We seek, among 13 crystals of three elements, a crystal with an effective hole mass of 0.206 mₑ to within 0.040 mₑ. Each candidate is calculated in turn with rev-vdW-DF2, using VASP 6.6.1. The table below gives the minimum direct gap of every candidate, taken from earlier calculations.

| candidate | minimum direct gap (eV) |
|---|---|
| W3MoS8 (Imm2) | 1.524 |
| W2TeS3 (C2/m) | 1.287 |
| In2ICl (Amm2) | 1.259 |
| Sn3PbO4 (Cm) | 1.525 |
| Ge3Te2Se (P3m1) | 0.638 |
| ZrSnCl6 (P-31m) | 2.445 |
| Ga2TeSe (P6_3mc) | 0.338 |
| Pb2SeS (P4/nmm) | 0.327 |
| ZnPS3 (C2/m) | 2.369 |
| Al2TeSe (P6_3mc) | 1.207 |
| HfSn4Se10 (P-3m1) | 0.752 |
| MgSn3O4 (Cm) | 1.418 |
| Sc2Ge2S5 (P-3m1) | 0.944 |

Earlier results for crystals of three elements show that those with a larger minimum direct gap mostly have a larger effective hole mass as well, and this guides the choice among the candidates.

The search starts with MgSn3O4, and the result is 2.163 mₑ.

As the last result is too high, we move to Pb2SeS, whose minimum direct gap is smaller at 0.327 eV, and obtain 0.129 mₑ.

On a linear estimate from the last two results, the target corresponds to a minimum direct gap of roughly 0.368 eV. The closest remaining candidate is Ga2TeSe, at 0.338 eV, which yields 0.191 mₑ.

With this value inside the tolerance, the crystal in question has been found.